The question is which of 8 films with (11-20) faces that contain carbon has a minimum direct gap of 0.396 eV, within 0.030 eV. The minimum direct gap is calculated with LDA in GPAW 26.7.0, one candidate after the other. For each candidate, the mean nearest-neighbour distance is known from earlier calculations. The table shows these values.

\begin{tabular}{lrrr}
\hline
candidate & crystal structure & film & mean nearest-neighbour distance (Å) \\
\hline
Si2GeC(11-20) & P3m1 & 3.4 Å & 1.97 \\
Si2Ge5C(11-20) & P3m1 & 9.4 Å & 2.19 \\
Si2GeSnC2(11-20) & P3m1 & 3.5 Å & 1.91 \\
GeSn2C(11-20) & R3m & 5.8 Å & 2.17 \\
NaCNO(11-20) & R3m & 3.5 Å & 1.44 \\
Ge3C(11-20) & P3m1 & 8.9 Å & 2.12 \\
Y3C2Br(11-20) & P-3m1 & 7.2 Å & 2.36 \\
Si3Ge2C(11-20) & P3m1 & 3.6 Å & 2.07 \\
\hline
\end{tabular}

For films with (11-20) faces that contain carbon, earlier results link the two properties. Those with a larger mean nearest-neighbour distance mostly have a smaller minimum direct gap. The next candidate is chosen on this basis.

First candidate: Si2Ge5C(11-20). Result: 0.277 eV. This is too low. So a crystal with a smaller mean nearest-neighbour distance is next: GeSn2C(11-20), with 2.17 Å. It gives 0.400 eV. This is the one that was looked for. The search stops after two runs.